The task is to find the pressure at which the mean nearest-neighbour distance of Na2NbNO6 (R32) reaches 1.649 Å, to within 0.002 Å. Calculations with PBEsol in VASP are used to answer it. Only the settings 0, 2.5, 5, 7.5 and 10 GPa are available for calculation.

At 2.5 GPa the result is 1.664 Å. The value so far is too high. Since pressure usually brings the atoms closer together, the next setting is 7.5 GPa, on the side this indicates. It gives 1.650 Å. That is close enough to the target, and the search stops at this point.